Selecting from crystals of three elements by minimum direct gap

Which of the 13 crystals of three elements reaches a minimum direct gap of 1.864 eV, within 0.200 eV, follows from calculations with r2SCAN in VASP, run for one candidate at a time. Before these calculations, a relaxation with PBEsol fixed the crystal structures.

Each candidate comes with a known mean atomic mass, given below.

| candidate | structure | mean atomic mass (u) |
|---|---|---|
| Al2InP3 | P3m1 | 43.6 |
| Li2CO3 | C2/m | 12.3 |
| MgZr2O5 | Cmcm | 35.8 |
| La2TiO5 | Pnma | 50.7 |
| CaMnO3 | R-3 | 28.6 |
| Si3CO8 | P3m1 | 18.7 |
| Cd5Te4Se | I-4 | 115.1 |
| Al5InAs6 | P3m1 | 58.3 |
| Zn5TeS4 | R3m | 58.3 |
| GaBP2 | R3m | 35.6 |
| LaYO3 | Pnma | 55.2 |
| CdSnO3 | R-3 | 55.8 |
| Cd5SeS4 | R3m | 76.9 |

In earlier results for crystals of three elements, the minimum direct gap is mostly smaller when the mean atomic mass is higher. The candidates are chosen with this in mind.

Cd5SeS4 comes first and gives 1.222 eV. The result falls short of the target. The search moves to a lower mean atomic mass and takes Al5InAs6 (58.3 u), which gives 1.596 eV. A linear estimate from the last two results places the target near a mean atomic mass of 45.0 u. The closest candidate left is Al2InP3, at 43.6 u, which yields 2.061 eV. This crystal is the one the search looks for, so the search stops here.